You wanted to know which of the 13 crystals that contain zinc has a Debye temperature of 244.8 K, within 8.0 K. Since the Debye temperature has to be calculated for one candidate at a time, I ran them one after another with LDA in GPAW 26.7.0. For every candidate the mean atomic mass was already available, as the table below shows.

| candidate | structure | mean atomic mass (u) |
|---|---|---|
| Mg3ZnSe4 | P4/mmm | 56.77 |
| LuZn | CsCl type | 120.17 |
| ZnCdSeS | P3m1 | 72.21 |
| ZrZnCu2 | Heusler | 70.92 |
| ZnS | wurtzite | 48.72 |
| ZnTe | zinc blende | 96.49 |
| LuZnSn | half-Heusler | 119.69 |
| CaZn3O4 | Pm-3m | 37.53 |
| ZnTe | wurtzite | 96.49 |
| ZnHgSeS | P3m1 | 94.25 |
| CaZnSbF | P4/nmm | 61.55 |
| ZnO | zinc blende | 40.69 |
| Li2ZnSnS4 | I-42m | 40.78 |

Since earlier results for crystals that contain zinc show that a higher mean atomic mass mostly comes with a lower Debye temperature, I let this guide the choice.

My first choice was Li2ZnSnS4, and its Debye temperature turned out to be 295.7 K. Being too high, the result pointed to a crystal with a higher mean atomic mass. That was Mg3ZnSe4, at 56.77 u, with a result of 382.6 K. Mg3ZnSe4 did not behave as the rule of thumb suggested and moved the result away from the target. Evidently the mean atomic mass is not the whole story, and I kept going. Since the result was above the target, I moved to ZnHgSeS, with a higher mean atomic mass of 94.25 u, and got 208.3 K. Being too low, the result pointed to a crystal with a lower mean atomic mass. That was ZrZnCu2, at 70.92 u, with a result of 336.5 K. That is too high, so next I took a crystal with a higher mean atomic mass: ZnCdSeS, whose mean atomic mass is 72.21 u. It gave 246.3 K. That matches 244.8 K, so this crystal is the one the search was after.